Using PBEsol in VASP, we search for the biaxial strain in the (001) plane that brings the mean nearest-neighbour distance of TaAs (I4_1md) to 2.6004 Å, accepting any result within 0.0006 Å. The calculations can be done at -0.8, 0, +0.8 and +1.6 % and at no other settings.

At 0 %, the starting point, the result is 2.5966 Å. Our current value was too low. Physics helps here: stretching a crystal usually moves its atoms apart. That fixes the side of the next setting, +0.8 %, and the run there gave 2.6003 Å. That meets the target of 2.6004 Å within the tolerance, which ends the search after two runs.